Here the question was which of 14 crystals that contain sulfur reaches a refractive index of 2.244, to within 0.040. The candidates were done one after another with PBEsol in VASP. Here is the band gap of each candidate, taken from earlier calculations:

| candidate | structure | band gap (eV) |
|---|---|---|
| K3Li5S4 | P-43m | 2.733 |
| Li2ZnSnS4 | I-42m | 1.766 |
| HfSiS4 | I4_1/amd | 1.596 |
| Mg3TeSeS | Imm2 | 1.857 |
| Mg8TeSeS6 | Pm | 1.941 |
| MgS | zinc blende | 3.327 |
| Ba4TeS3 | Pm-3m | 1.770 |
| Mg3PbSe2S2 | Cmmm | 1.142 |
| Na4SeS | P4/mmm | 2.164 |
| YAlS3 | R-3c | 1.331 |
| Na2PtS2 | Immm | 0.607 |
| YTlS2 | P6_3/mmc | 1.304 |
| KCSN | Pbcm | 3.917 |
| ZnS | wurtzite | 2.154 |

The choice is guided by earlier results for crystals that contain sulfur: in those, a larger band gap mostly came with a lower refractive index.

1. The search begins with YTlS2. Its refractive index is 2.764.
2. The value is too high. Going to a larger band gap leads to Na4SeS at 2.164 eV, which gives 1.940.
3. A straight line through the last two results puts the target at a band gap of about 1.847 eV. Of the crystals left, Mg3TeSeS comes nearest (1.857 eV), and it gives 2.223.

This is close enough to the target of 2.244, so the search ends here, after three runs.